The question was at which pressure the volume per atom of Li3Ni3AgO8 (R-3m) reached 8.80 Å³, within 0.06 Å³. I answered it with calculations using PET-OMat-S in UPET 0.3.1. I was limited to runs at 0, 5, 10 and 15 GPa, so no intermediate settings were tried.

At 0 GPa, the first result was 9.80 Å³. The result so far was too high, and pressure lowers the volume per atom. That pointed to 5 GPa as the next setting, which gave 9.33 Å³. Drawing a straight line through the last two results put the target at roughly 10.6 GPa, so I ran the closest available setting, 10 GPa. It gave 8.98 Å³. The step was in the right direction but too small. Going further to 15 GPa gave 8.68 Å³. The target of 8.80 Å³ could not be reached with the available settings. It sat between the results for the adjacent settings 10 GPa and 15 GPa, neither of which was within the tolerance. 15 GPa was the closer one, at 8.68 Å³, and linear interpolation suggested about 13.0 GPa.